The task is to find the pressure at which HfBrN (Pmmn) has a maximum zone-centre phonon frequency without LO shift of 692 cm⁻¹, within 2 cm⁻¹, using PBE+D3(BJ) calculations in VASP. Not every setting is open to calculation. Runs can be carried out at 0, 2, 4, 6 and 8 GPa only.

To begin with, a calculation at 6 GPa yields 714 cm⁻¹.

This lies above the target. A second run at 2 GPa is needed to find the direction, and it gives 692 cm⁻¹.

That is within the tolerance, so the search ends after two runs.